### Finding the biaxial strain in the (0001) plane that gives In4AsP3 (R3m) a target density

For In4AsP3 (R3m), we search for the biaxial strain in the (0001) plane that gives a density of 5.061 g/cm³ within 0.010 g/cm³, using PET-OMAD-S in UPET 0.3.1. A run is possible at -2, -1, 0, +1 and +2 %, and at no setting in between or beyond.

A first run at 0 % returns 4.989 g/cm³. So far the result is too low. Because stretching a crystal usually lowers its density, the next run uses -2 % and obtains 5.131 g/cm³. A straight line through the last two runs reaches the target at about -1.0 %. The nearest available setting is -1 %, which gives 5.060 g/cm³. This value falls within the tolerance of the target, so the search ends here after three runs.